For SiC (zinc blende), the thickness of a hydrogen-capped film with (110) faces was sought at which the band gap equalled 2.78 eV to within 0.05 eV. The runs used RPBE+D3 in GPAW 26.7.0. The crystal structures had been relaxed with PBE before these calculations. Calculations could be carried out only at 4.7, 7.8, 10.9 and 14 Å.

Starting at 10.9 Å, the calculated value was 1.84 eV. The value was below the target. Since one run gave no direction, a second run followed at 4.7 Å, giving 2.78 eV. This value was accepted as within the tolerance, which ended the search.